# A crystal with the wanted band gap among crystals that contain silicon

We looked for a crystal with a band gap of 1.3 eV, give or take 0.2 eV, among 13 crystals that contain silicon. Candidates were calculated one by one with PBE+D3 in Quantum ESPRESSO 7.5. All geometries were relaxed with PBE first, and the values here were calculated on those.

For each candidate, the mean atomic mass is already available:

```
candidate	structure	mean atomic mass (u)
SiC	P3m1	20
SiO2	P6_222	20
SiC	wurtzite	20
SiGe5N8	I-4	36
LiSiNO	Pca2_1	16
Si2CO6	C2	18
Si2Ge3PbN8	Pm	42
BSi2N	Pmm2	20
SnSiO4	I-4	35
ZnSiN2	Pna2_1	30
Si2GeN4	Cc	26
BaNaLi4Si2	Pmm2	31
LaSi2	I4_1/amd	65
```

Among crystals that contain silicon, a higher mean atomic mass has mostly gone with a smaller band gap in earlier results, and the search uses that as a guide.

Starting with SiGe5N8, we get 2.0 eV.

Too high. We move to a higher mean atomic mass and try Si2Ge3PbN8 (42 u), which gives 1.2 eV.

So this is the crystal we were looking for.